**A target band gap among crystals of three elements**

We have 13 crystals of three elements and want the one whose band gap is 2.23 eV, within 0.10 eV. Each candidate gets its own TPSS calculation in VASP 6.6.1, one after another. The geometries used here come from an earlier relaxation with PBEsol.

For every candidate the mean atomic mass is already known, and here it is:

| candidate | structure | mean atomic mass (u) |
|---|---|---|
| SiGeSn2 | Pmm2 | 84.53 |
| NbFeSb | half-Heusler | 90.17 |
| LiTi2Se4 | spinel | 59.79 |
| In2Cu3Ag3 | Pmm2 | 92.99 |
| NiCu2Rh2 | Immm | 78.32 |
| AlInO3 | C2/m | 37.96 |
| ScGaN2 | P3m1 | 35.67 |
| LiNbO3 | R3 | 29.57 |
| Ce2HfO6 | P-3m1 | 61.64 |
| Si3GeO8 | C2 | 23.74 |
| InAgAu4 | P-6m2 | 168.43 |
| Ti2InC | P6_3/mmc | 55.64 |
| Sc2GeTe4 | Cccm | 96.13 |

What guides the choice is a trend in earlier results for crystals of three elements: where the mean atomic mass is higher, the band gap is mostly smaller.

Beginning with NbFeSb, we get a band gap of 0.58 eV. We're below the target, so we pick Ti2InC, whose mean atomic mass of 55.64 u is lower. That gives 0.00 eV. That went the wrong way: Ti2InC takes us further from the target, which shows the mean atomic mass alone doesn't decide it. We keep going. Since that is too low, Si3GeO8, with a lower mean atomic mass of 23.74 u, is next. Result: 5.09 eV. Following a straight line through the last two results lands at a mean atomic mass near 41.66 u. AlInO3, at 37.96 u, is the nearest remaining match, and it gives 2.25 eV. With that result, close to 2.23 eV, this crystal is the one the search was looking for.